We determine, with PBEsol calculations in the unnamed code, the strain along [001] under uniaxial stress that brings the volume per atom of CoSi2 (fluorite) to 12.394 Å³ within 0.005 Å³. Calculations are available only at -3, -2, -1 and 0 %.

We start at 0 %, which gives 12.492 Å³.

So far the value is too high. The next setting, −2 %, is chosen on the side indicated by the fact that stretching a crystal usually gives it more volume, and it gives 12.429 Å³.

A linear estimate from the last two runs places the target near −3.1 %. The closest setting that can be run is −3 %, and it gives 12.396 Å³.

This meets the target of 12.394 Å³ within the tolerance, and no further runs are needed.